### Which of the crystals of space group P-6m2 has the wanted mean nearest-neighbour distance

We look for a crystal with a mean nearest-neighbour distance of 2.3901 Å, allowing 0.0400 Å, among 9 crystals of space group P-6m2. One candidate at a time is calculated with rev-vdW-DF2 in VASP. The table below lists each candidate with its mean atomic mass, which is known in advance.

| candidate | mean atomic mass (u) |
|---|---|
| MoSbBr | 99 |
| NbMoTe4 | 117 |
| TiW2SnS8 | 66 |
| B6PN5 | 14 |
| VWMo2S8 | 57 |
| TiReS4 | 60 |
| PtWS4 | 85 |
| AlB3P2N2 | 19 |
| AlBPN | 21 |

Within crystals of space group P-6m2, the mean nearest-neighbour distance has mostly been larger where the mean atomic mass is higher, according to earlier results. This rule, limited to crystals of space group P-6m2, steers the choice of candidates.

First calculated is PtWS4, and the result is 2.4322 Å. That is too high, so the next candidate has a lower mean atomic mass: TiW2SnS8, with 66 u. It gives 2.4665 Å. The result for TiW2SnS8 moved away from the target, against the rule of thumb, so the mean atomic mass is not all that counts. The search continues. Since the result lies above the target, we turn to a crystal with a lower mean atomic mass. This is VWMo2S8, at 57 u, and it gives 2.3962 Å. That is within the tolerance of the target, and this crystal is the one we wanted.